Which pressure gives AlGaIn6N8 (Pm) the wanted density?

For AlGaIn6N8 (Pm), the task is to find the pressure at which the density comes to 6.526 g/cm³, give or take 0.030 g/cm³. The runs were done with PBE in VASP. Keep in mind that we can only run the calculations at 0, 3, 6, 9 and 12 GPa, so the answer has to be one of those settings.

The first run, at 3 GPa, gives 6.413 g/cm³. The current result is too low, and pressure raises the density. Putting those two together, the next setting to try was 6 GPa. It gave 6.542 g/cm³. This is close enough to the target of 6.526 g/cm³, and the search ends after two runs.